# Finding a crystal with a chosen elastic constant C11 among crystals that contain antimony

The aim is to find, among 10 crystals that contain antimony, one whose elastic constant C11 comes to 59 GPa, within 3 GPa. I ran SevenNet-0 in SevenNet 0.13.0 for one candidate at a time.

Earlier calculations give the volume per atom for all candidates. I list them below.

| candidate | volume per atom (Å³) |
|---|---|
| AlGaInSb3 (P3m1) | 32.20 |
| W3Sb7 (Im-3m) | 22.37 |
| AlGa2SbP2 (P3m1) | 23.21 |
| In4Sb2AsP (R3m) | 32.20 |
| GaFeSb2O6 (R3) | 13.07 |
| Al4Sb3As (P-43m) | 28.36 |
| Al2SbAs (P3m1) | 26.67 |
| AlGa2InSb4 (R3m) | 31.71 |
| Al2In4Sb5P (P3m1) | 32.44 |
| GaIn2Sb3 (P3m1) | 34.38 |

Earlier results show that, among crystals that contain antimony, a larger volume per atom mostly goes with a lower elastic constant C11. This guided which candidate I tried next.

1. The search began with GaIn2Sb3, which gave an elastic constant C11 of 54 GPa.
2. Too low. I picked AlGaInSb3 next, with a smaller volume per atom of 32.20 Å³, and obtained 60 GPa.

This crystal is the one I was looking for, so the search ends here.